## Crystals of four elements: crystal with a given transverse speed of sound

Of 14 crystals of four elements, one with a transverse speed of sound of 1.77 km/s, within 0.05 km/s, is sought. Each candidate is calculated in turn with rev-vdW-DF2 in CP2K. The mean nearest-neighbour distance of each candidate is known from earlier calculations:

```
candidate           mean nearest-neighbour distance (Å)
K3BaSe2Br (P4/mmm)                               3.2782
HfSnTe2S2 (Imma)                                 2.6769
K2Sn2SbP (P3m1)                                  3.0124
TiNbCN (P4/mmm)                                  2.1862
CsSrBrCl2 (P4mm)                                 3.0585
SrCaAsCl (Pmmm)                                  2.9230
K2CuPCl6 (Fm-3m)                                 2.6526
K3BaSe2Cl (P4/mmm)                               3.2189
CsSrBr2Cl (Pm)                                   3.1026
Rb2Ca2BrCl5 (Cmmm)                               2.8941
GeSnTeSe (R3m)                                   2.8881
K2Pb2SbP (P3m1)                                  3.0644
Rb2Sr2I3Cl3 (Pmmm)                               3.1831
K2CuAsCl6 (Fm-3m)                                2.6789
```

Among crystals of four elements, a larger mean nearest-neighbour distance has mostly gone with a lower transverse speed of sound in earlier results. The choice of candidate follows this trend.

1. First candidate: K2Sn2SbP, with a transverse speed of sound of 2.00 km/s.
2. Since the last result is too high, the next candidate has a larger mean nearest-neighbour distance: K2Pb2SbP, at 3.0644 Å, giving 1.57 km/s.
3. Too low, so a crystal with a smaller mean nearest-neighbour distance is next: CsSrBrCl2, with mean nearest-neighbour distance 3.0585 Å. It gives 1.70 km/s.

Result: no crystal found. From the results so far and the rule that guided the search, the wanted crystal should have a mean nearest-neighbour distance between 3.0124 Å and 3.0585 Å. No untried candidate lies in this interval. Closest result: CsSrBrCl2, with 1.70 km/s.